Finding the share of Mo replaced by Ta that gives Mo (bcc) a target volume per atom

Our aim is a volume per atom of 15.6 Å³ for Mo (bcc), within 0.1 Å³. The setting to vary is the share of Mo replaced by Ta, and each run is an LDA calculation in GPAW. Runs can be done at 0, 25, 50, 75 and 100 %, but not at any setting in between or beyond.

We start at 25 % and get 15.4 Å³. We are below the target, and with only one run we cannot say which way to go. Trying 75 % gives 16.5 Å³. With the target somewhere between the results at 25 % and 75 %, the next choice is 50 %. That gives 15.9 Å³. None of the available settings works. The target of 15.6 Å³ falls between the results for the neighbours 25 % and 50 %, and both miss by more than the tolerance. Of the two, 25 % comes closest with 15.4 Å³. A straight line between the results suggests about 35 %.